Control of minimum optical phonon frequency in ScTaC2 (R-3m) by biaxial strain in the (0001) plane

At which biaxial strain in the (0001) plane does the minimum optical phonon frequency of ScTaC2 (R-3m) come to 194.82 cm⁻¹, within 0.50 cm⁻¹? This question is addressed by PBEsol calculations performed with the unnamed code. Runs are available exclusively at -0.8, 0, +0.8 and +1.6 %, and no intermediate settings were examined.

The search begins at 0 %, where the value is 192.00 cm⁻¹.
With the result too low and only one point available, the trend cannot be inferred, so we also calculate at -0.8 %, obtaining 194.99 cm⁻¹.
The result agrees with 194.82 cm⁻¹ to within the tolerance, so the search ends here, after two runs in total.